## The in-plane stress of Zr3N2O3 (Cmc2_1) as a function of biaxial strain in the (100) plane

My aim in this section is to find the biaxial strain in the (100) plane at which Zr3N2O3 (Cmc2_1) attains an in-plane stress of 4.165 GPa, to within 0.500 GPa. The calculations were done with MACE-MPA-0, using MACE. Calculations are available only at the following settings: -2, -1, +1 and +2 %.

At -1 %, the starting point, the result is -2.343 GPa. It is known that more stretching needs more tensile stress. With the current value too low, this points me towards +1 %, where the result is 2.166 GPa. The straight line through the previous two results meets the target near +1.9 %. I chose +2 % as the closest setting and obtained 4.183 GPa. This lies within the tolerance of the target, so I end the search here, after three runs.